Setting the volume per atom of Cu3Ag (Cu3Au type) by varying the biaxial strain in the (001) plane

We look for the biaxial strain in the (001) plane that brings the volume per atom of Cu3Ag (Cu3Au type) to 12.90 Å³, allowing a tolerance of 0.02 Å³. The calculations use TPSS in VASP 6.6.1. Since calculations could be done at -2, -1, 0, +1 and +2 % only, the question must be answered among these values.

We begin at -1 % and obtain 12.80 Å³. Because stretching a crystal usually gives it more volume and the current value is too low, the search moves to 0 %. The result there is 12.89 Å³. This is within the tolerance, so the search ends here.